Which of 11 crystals of four elements has a maximum zone-centre phonon frequency without LO shift of 967.58 cm⁻¹, within 20.00 cm⁻¹? We calculate the maximum zone-centre phonon frequency without LO shift for one candidate at a time with SevenNet-l3i5+D3(BJ) in SevenNet 0.13.0.

Earlier calculations provide the volume per atom of every candidate. We collect them in the following table.

| candidate | structure | volume per atom (Å³) |
|---|---|---|
| Bi2Sb2Te5S | Cm | 31.0 |
| ScGa2InO6 | R3 | 11.0 |
| Mg2TiGeO6 | Cc | 12.2 |
| SrCaZr2O6 | Imm2 | 13.7 |
| Cd4SiGeO8 | P2/m | 11.4 |
| Ti2SiGeO8 | I-4m2 | 10.2 |
| LuScIn2O6 | I-42m | 12.8 |
| Hf2GeSnO8 | Immm | 11.8 |
| ZrHfSe3S | Pm | 24.0 |
| PtSnSe2S2 | Pm | 21.2 |
| Sc2ZrGeO7 | Cmc2_1 | 11.9 |

Previous results for crystals of four elements point to a simple trend, in which those with a larger volume per atom mostly have a lower maximum zone-centre phonon frequency without LO shift. The choice of candidates follows this trend.

LuScIn2O6 goes first, with a maximum zone-centre phonon frequency without LO shift of 901.44 cm⁻¹. Too low, so we move to a smaller volume per atom and try ScGa2InO6 (11.0 Å³). Its result is 625.23 cm⁻¹. ScGa2InO6 takes us further from the target, which the rule of thumb does not predict. The volume per atom alone does not decide the outcome, so the search goes on. To bring the result up, we choose Ti2SiGeO8, whose volume per atom is smaller at 10.2 Å³. The calculation gives 955.87 cm⁻¹. So this is the crystal in question, and no further candidates need to be checked.